## Setting the maximum zone-centre phonon frequency without LO shift of ScB2 (P6/mmm) by strain along [1-100] under uniaxial stress

The task is to determine the strain along [1-100] under uniaxial stress that brings the maximum zone-centre phonon frequency without LO shift of ScB2 (P6/mmm) to 793 cm⁻¹ within 2 cm⁻¹. All runs use r2SCAN in VASP 6.6.1. Only the settings -1.5, -1, -0.5 and 0 % can be run.

Starting at 0 %, the calculation gives 754 cm⁻¹. The extreme setting used first gave a value below the target, so the search continues on one side only, with -0.5 %. The result is 768 cm⁻¹. From a straight line through the two latest results, the target falls at roughly -1.39 %. The closest available setting is -1.5 %. It yields 794 cm⁻¹. The result meets the target of 793 cm⁻¹ within tolerance. The search ends after three runs.